Target: a mean nearest-neighbour distance of 2.4175 Å for La4N2O3 (P-6m2), within 0.0010 Å, to be reached by adjusting the pressure. Runs use PET-OMat-S in UPET 0.3.1. The settings open to us are limited to 0, 1.5, 3 and 4.5 GPa.

The first run, at 0 GPa, gives 2.4470 Å. Next run: 1.5 GPa, chosen because the value is too high and pressure usually brings the atoms closer together. It gives 2.4366 Å. The last two runs give a linear estimate of about 4.3 GPa. Nearest available: 4.5 GPa, with 2.4180 Å. The search ends with this run, as the result lies within the tolerance.